Tuning the mean nearest-neighbour distance of GaIn3P4 (Cm) by strain along [001] under uniaxial stress

This section describes a search for the strain along [001] under uniaxial stress that brings the mean nearest-neighbour distance of GaIn3P4 (Cm) to 2.4636 Å, with a tolerance of 0.0005 Å. All runs use r2SCAN in VASP. The available settings are limited to -1, -0.5, 0, +0.5 and +1 %, and no runs are possible at other values.

The search is started at 0 %, where 2.4610 Å is found.
So far the result is too low. It is known that stretching a crystal usually moves its atoms apart. The search is therefore moved to +0.5 %, and 2.4636 Å is obtained.
With this result inside the tolerance, the search is complete after two runs.